**On the choice of biaxial strain in the (0001) plane that gives AlGa3O6 (R3) a desired density**

This section follows a search for the biaxial strain in the (0001) plane that gives AlGa3O6 (R3) a density of 5.235 g/cm³, within 0.020 g/cm³, the density being calculated with GFN1-xTB in tblite. It should be kept in mind that the available settings are restricted to -3, -1.5, 0, +1.5 and +3 %, and no calculation can be performed between or beyond them.

The first run, at 0 %, gives 5.339 g/cm³.
It is known that stretching a crystal usually lowers its density. With the current value too high, this fixes the side on which the search must continue, and the run with +1.5 % returned 5.238 g/cm³.
That is close enough to 5.235 g/cm³, so no further run is needed.